Our goal is a density of 5.432 g/cm³ for Zn2Cd2Te2SeS (Amm2), within 0.005 g/cm³, and the setting we can change is the biaxial strain in the (001) plane. We find it by running MACE-MPA-0+D3(BJ) calculations in MACE. Before we look for an answer, keep in mind that calculations can only be run at a fixed set of settings, namely -2.4, -1.6, -0.8 and 0 %.

We begin at −1.6 %. This first run gives 5.496 g/cm³. At this point the result is too high. Here a basic fact helps us: stretching a crystal usually lowers its density. Following it, we choose −0.8 % for the next run and obtain 5.463 g/cm³. A straight line through the last two runs reaches the target at about −0.05 %. The nearest setting available is 0 %, and it gives 5.433 g/cm³. This is within the tolerance, so we stop. In total the search needed three runs.